A crystal with a volume per atom of 27.139 Å³ within 0.500 Å³ is sought among 13 crystals that contain selenium. The calculations, performed one candidate at a time, employ PET-MAD-S 1.6+D3(BJ) in UPET 0.3.1.

The candidates and their known mean atomic mass are listed as follows.

\begin{tabular}{lrr}
\hline
candidate & structure & mean atomic mass (u) \\
\hline
Cd2SeS & Pmn2\_1 & 83.96 \\
SiSn3Se8 & P-3m1 & 84.67 \\
ScSbTeSe2 & P2/m & 90.45 \\
Cd2TeSe & Ima2 & 107.85 \\
GaIn3TeSe3 & Pm & 97.34 \\
Bi2Sb4Te3Se6 & C2/m & 117.44 \\
WMoSeS3 & Cm & 75.82 \\
Cd4HgTe3Se2 & R3m & 119.10 \\
ZrSn3Se8 & P-3m1 & 89.93 \\
W4SeS7 & P3m1 & 86.56 \\
Hg5Se2S3 & R3m & 125.71 \\
Al8Te3Se3S2 & Pm & 56.23 \\
Ga2In2Se3S & P3m1 & 79.76 \\
\hline
\end{tabular}

The choice of the next candidate is informed by earlier results for crystals that contain selenium, in which the volume per atom tends to be larger where the mean atomic mass is higher.

Calculation of the volume per atom of Ga2In2Se3S, the first candidate, gives 25.948 Å³. With the result too low, SiSn3Se8 is selected for its higher mean atomic mass (84.67 u). Its calculated value is 24.817 Å³. For SiSn3Se8, the value departed from the target against expectation, so the mean atomic mass alone does not determine the outcome. The search proceeds nonetheless. With the result too low, GaIn3TeSe3 is selected for its higher mean atomic mass (97.34 u). Its calculated value is 29.389 Å³. A linear estimate from the two most recent results suggests a mean atomic mass of approximately 91.10 u. The nearest remaining candidate is ScSbTeSe2, with 90.45 u, which yields 27.400 Å³. Its result meets the target of 27.139 Å³, so this is the crystal that was looked for.